Among 11 crystals that contain vanadium, we look for a shear modulus of 6.85 GPa, within 1.00 GPa. The shear modulus of each candidate is calculated in turn, with PET-OMat-S+D3(BJ) in UPET.

From earlier calculations we already know the formation energy of every candidate. These values are collected in the following table.

```
candidate      structure  formation energy (eV/atom)
VReMo2S8            Imm2                     -0.9521
VCoSi       half-Heusler                     -0.5579
LuVS4           I4_1/amd                     -1.2482
VSnS4               P3m1                     -0.6539
VSn4S10             C2/m                     -0.5777
VInC2             P6_3mc                      0.7122
V2Sn2SeS7           P3m1                     -0.6392
HfVCl8                P2                     -1.7588
ZrVSnS6             P3m1                     -0.9866
Cs2V2I3Br3         P-3m1                     -1.3156
Cs2V2I3Br3         P-6m2                     -1.3111
```

For crystals that contain vanadium, earlier results give a useful rule: the formation energy and the shear modulus mostly rise together, so a higher formation energy points to a higher shear modulus. We let this guide the search.

Our first calculation is for VSnS4, with a result of 19.59 GPa.

To bring the result down, we pick a crystal with a lower formation energy, namely ZrVSnS6 at -0.9866 eV/atom. The calculation gives 24.63 GPa.

This is a reminder that formation energy is only a guide. The result for ZrVSnS6 went the wrong way, and the search goes on. Since we are above the target, we move to a lower formation energy. The candidate is Cs2V2I3Br3 (P-3m1) (-1.3156 eV/atom), and it gives 6.25 GPa.

That is within the tolerance, so this crystal is the one we wanted.